The task is to find, among 12 crystals of three elements, a crystal with a minimum direct gap of 4.923 eV, within 0.200 eV. Candidates are calculated one after another with G0W0@PBE in VASP 6.6.1. Before the present calculations, all structures were relaxed with PBEsol. The candidates and their known mean atomic mass are as follows.

\begin{tabular}{lrr}
\hline
candidate & structure & mean atomic mass (u) \\
\hline
Al5GaN6 & P3m1 & 24.1 \\
Li2SiO3 & Cmc2\_1 & 15.0 \\
LaAlO3 & cubic perovskite & 42.8 \\
ZrSiO4 & I4\_1/a & 30.6 \\
Y2TeO2 & I4/mmm & 67.5 \\
Ca2AsCl & P3m1 & 47.6 \\
NaMgAs & P4/nmm & 40.7 \\
Y2TeSe2 & I-4m2 & 92.7 \\
Cu3AgO2 & R-3m & 55.1 \\
LiPN2 & I-42d & 16.5 \\
RbTlO2 & R-3m & 80.5 \\
Zn2CdTe3 & P3m1 & 104.3 \\
\hline
\end{tabular}

Since earlier results for crystals of three elements show that a higher mean atomic mass mostly comes with a smaller minimum direct gap, the candidates are chosen with this in mind.

For Y2TeSe2, taken first, the result is 1.603 eV.

Since the value lies below the target, Ca2AsCl follows, with its lower mean atomic mass of 47.6 u. It yields 2.583 eV.

The value is below the target, which points to a lower mean atomic mass. Accordingly, LiPN2 (mean atomic mass 16.5 u) is calculated and gives 6.192 eV.

A straight line through the last two results puts the target at a mean atomic mass of about 27.4 u. Of the remaining candidates, ZrSiO4 comes nearest (30.6 u), and it gives 6.292 eV.

This departs from the rule of thumb: ZrSiO4 lies further from the target. The mean atomic mass is thus not the only factor, and the search proceeds. Since the value lies above the target, LaAlO3 follows, with its higher mean atomic mass of 42.8 u. It yields 4.971 eV.

With this value the target of 4.923 eV is met within the tolerance, and this crystal is taken as the one sought.